The thickness of a hydrogen-capped film with (110) faces needed for a set minimum direct gap of SiGe (zinc blende)

Runs with PBE in GPAW are to find the thickness of a hydrogen-capped film with (110) faces at which the minimum direct gap of SiGe (zinc blende) is 1.23 eV, within 0.05 eV. Choice of setting is restricted to 4, 6, 7.9 and 9.9 Å.

At 4 Å the result is 2.16 eV.

With the first run at an end of the range and its value too high, only one direction is left. Running 7.9 Å gives 1.26 eV.

This is within tolerance, and the search ends after two runs.